For Zn3HgS4 (P3m1), the thickness of a film with (11-20) faces was sought at which the minimum direct gap equals 2.7 eV to within 0.1 eV, using the unnamed plane-wave code with r2SCAN+rVV10. Prior to these calculations, the structures had been relaxed using HSE06. The runs are restricted to the settings 3.9, 5.8, 7.7 and 9.6 Å.

Starting at 9.6 Å gave 2.0 eV.

The first run was made at the extreme end of the available settings, and its result was too low. Only settings on one side therefore remain, and 5.8 Å was taken next. It gave 2.4 eV.

This moved towards the target without reaching it. Continuing in the same direction, 3.9 Å gave 2.7 eV.

With this result inside the tolerance, the search was concluded after three runs.